Using r2SCAN in the unnamed code, I looked for the pressure at which the volume per atom of NiSi (Pnma) equals 11.59 Å³ to within 0.02 Å³. Only the following settings could be computed: 0, 0.3, 0.7, 3 and 5 GPa.

At 0 GPa, the result is 11.90 Å³. So far the value was too high. It is well established that pressure lowers the volume per atom, so the next setting to try was 0.3 GPa, and it gave 11.88 Å³. The linear estimate from the last two runs is about 4.65 GPa. The nearest setting I can use is 5 GPa, which gives 11.59 Å³. This falls within the tolerance, and I stopped there.

I have gathered all of these runs in the table that follows, listed in the order I ran them.

\begin{tabular}{lr}
\hline
pressure (GPa) & volume per atom (Å³) \\
\hline
0 & 11.90 \\
0.3 & 11.88 \\
5 & 11.59 \\
\hline
\end{tabular}